Searching among crystals of four elements for a wanted effective electron mass

I tried to identify which of 10 crystals of four elements has an effective electron mass matching 0.768 mₑ within 0.030 mₑ. For this I ran PBE calculations in CP2K, one candidate at a time. From earlier calculations, I already knew the minimum direct gap of each candidate. These values are listed here:

```
candidate	minimum direct gap (eV)
Hf2GeSnO8 (Cmm2)	2.189
CaSnB2O6 (R-3)	3.902
Zr2HfSnO8 (I-42m)	3.698
CsPbIF2 (Pmmm)	3.063
Si2GeSnO8 (P2/m)	1.980
BaCaTi2O6 (P4/mmm)	2.026
Cs2Au2I3Cl3 (Fmm2)	0.676
LaYNb2O8 (C2)	3.723
HfSi2GeO8 (Cmm2)	2.259
Mg2ZrHfS6 (R3)	1.989
```

Since earlier results for crystals of four elements show that a larger minimum direct gap mostly means a larger effective electron mass, I used the minimum direct gap to decide where to look next.

My first calculation was for Cs2Au2I3Cl3, with a result of 0.207 mₑ. The value was too low. I therefore picked HfSi2GeO8, with a larger minimum direct gap of 2.259 eV, and got 0.381 mₑ. This was too low, so I chose a crystal with a larger minimum direct gap next: CsPbIF2, whose minimum direct gap is 3.063 eV. It gave 0.478 mₑ. Since the result was below the target, I moved to a larger minimum direct gap and tried LaYNb2O8 (3.723 eV), which gave 1.384 mₑ. To bring the result down, I went to Zr2HfSnO8, which has a smaller minimum direct gap (3.698 eV). Its result was 0.770 mₑ. I took this crystal as the answer, having made five runs.